Calculations with PBE in VASP 6.6.1 were used to find which of 17 crystals that contain zinc has a formation energy of -2.1079 eV/atom, within 0.0600 eV/atom. We calculated one candidate at a time.

The mean atomic mass of each candidate is already known and is listed below.

| candidate | structure | mean atomic mass (u) |
|---|---|---|
| Mg3Zn2CdS6 | Pm | 42.4 |
| Zn3Co | P4_2/mnm | 63.8 |
| Zn5HgTe4Se2 | P3m1 | 99.7 |
| Zn2CdCuO4 | Pm | 46.3 |
| Zn2BeHg2O5 | C2/m | 62.1 |
| Zn6Se5S | Cm | 68.3 |
| MgHfZn4 | F-43m | 77.4 |
| SrZnS2 | R-3m | 54.3 |
| ZnPbTe2 | R-3m | 131.9 |
| ZnSnCl6 | R-3 | 49.6 |
| MgZnCd2O4 | Amm2 | 47.3 |
| ZnSiO3 | R-3 | 28.3 |
| Zn5In | R32 | 73.6 |
| K4ZnP2 | R-3m | 40.5 |
| Zr4ZnGeC2 | P-6m2 | 65.9 |
| Zn4PbS5 | I-4m2 | 62.9 |
| Zn4SiGe2SnN8 | P1 | 41.6 |

In earlier results for crystals that contain zinc, crystals whose mean atomic mass is higher mostly have a higher formation energy. We rely on this trend when selecting candidates.

Zr4ZnGeC2 was calculated first and gave a formation energy of -0.7163 eV/atom.

The last result exceeded the target. We therefore moved to a lower mean atomic mass and calculated K4ZnP2 (40.5 u), obtaining -0.4112 eV/atom.

Contrary to the rule of thumb, K4ZnP2 moved the result away from the target. Factors other than the mean atomic mass must also play a part. Since the value was above the target, we chose a crystal with a lower mean atomic mass. The choice was ZnSiO3, at 28.3 u, which gave -2.1303 eV/atom.

It is therefore the crystal that was looked for. The search required three runs.